Calculations with EV93 in VASP, one candidate at a time, are to find which of 10 crystals that contain cadmium has an effective electron mass of 0.977 mₑ within 0.009 mₑ. All structures used here had previously been relaxed with r2SCAN. The table below lists the minimum direct gap of every candidate, taken from earlier calculations.

```
candidate           minimum direct gap (eV)
GaIn3Cd2O8 (R-3m)                       1.6
MgCdSnS3 (P3m1)                         1.6
Cd4HgTe3Se2 (R3m)                       0.5
La2CdSiO6 (R-3)                         4.3
MgCd4Te3Se2 (R3m)                       0.9
Zn2CdHgS4 (R3m)                         1.3
Zn2CdHgSe4 (R3m)                        0.7
CdHg2SeS2 (Cmc2_1)                      0.5
Mg2CdSeS2 (Cmc2_1)                      3.1
ZnCd4Te3Se2 (R3m)                       0.9
```

The choice is guided by earlier results for crystals that contain cadmium, in which the effective electron mass is mostly larger where the minimum direct gap is larger.

The calculation for GaIn3Cd2O8, taken first, yields 0.206 mₑ.

The result is too low, which points to a larger minimum direct gap. The next candidate is therefore La2CdSiO6, with a minimum direct gap of 4.3 eV, and it gives 0.979 mₑ.

With this value inside the tolerance, the search is complete after two runs.